# Finding a crystal with a set Young's modulus among crystals that contain sulfur

The question for this entry: which of 12 crystals that contain sulfur has a Young's modulus of 43.9 GPa, within 2.0 GPa? We calculate the Young's modulus with r2SCAN+rVV10 in VASP, one candidate at a time. For each candidate, the volume per atom is known from earlier calculations and is given in the following table.

```
candidate,structure,volume per atom (Å³)
GeS,Pnma,21.182
MoS2,P6_3/mmc,18.050
WMoTe2S2,P-6m2,21.567
CdHgSeS,Pmm2,27.124
PtS2,CdI2 type,18.684
SnS2,I-42d,26.913
ReSeS,R3m,18.965
MoTeS,R3m,21.327
PtS2,P6_3mc,19.326
HfSnSe2S2,P2/m,24.397
SnS2,Fd-3m,23.101
ZrHfSn2Se4S4,C2/m,24.511
```

Earlier results tell us that for crystals that contain sulfur, the Young's modulus is mostly lower when the volume per atom is larger. That guides the choice here.

For HfSnSe2S2, the first candidate, the Young's modulus is 50.0 GPa. Above target, so we go to SnS2 (I-42d), whose volume per atom is larger at 26.913 Å³. Result: 28.3 GPa. From the two latest results, a straight line gives a volume per atom of roughly 25.104 Å³. Among those left, ZrHfSn2Se4S4 is nearest with 24.511 Å³, and its result is 48.8 GPa. This search ended without a match. Going by the results so far and the rule that guided the search, the crystal we want should have a volume per atom between 24.511 Å³ and 26.913 Å³, but none of the candidates we have not yet tried falls in that range. The closest we came was ZrHfSn2Se4S4, at 48.8 GPa.